# Target elastic constant C44 within crystals that contain manganese: candidate search

The elastic constant C44 is calculated with PET-OMat-S in UPET for one candidate at a time, until one of 10 crystals that contain manganese gives 102.1 GPa within 3.0 GPa. Earlier calculations give the following values of volume per atom for the candidates.

| candidate | structure | volume per atom (Å³) |
|---|---|---|
| Mn2Al2GaPb | P4mm | 16.99 |
| KLiMnS2 | I-4m2 | 22.03 |
| Mn4AlCuSe8 | F-43m | 21.37 |
| MnCr3GaSn | P4mm | 13.29 |
| Mn3Zn2Tl | P4/mmm | 15.83 |
| Mn3Ga | Pm-3n | 11.62 |
| Sr3VMnO8 | R3m | 14.47 |
| MnNi4Pd2Pt | P4mm | 12.93 |
| NbMnAs2 | P-3m1 | 16.97 |
| MnPd3 | Cu3Au type | 15.06 |

The choice is guided by a trend seen in earlier results for crystals that contain manganese: as the volume per atom rises, the elastic constant C44 mostly falls. An elastic constant C44 of 80.6 GPa is obtained for MnPd3, the first candidate. Too low. A smaller volume per atom is chosen next, that of MnNi4Pd2Pt (12.93 Å³), which yields 100.7 GPa. With two runs made in total, this crystal is identified as the one sought.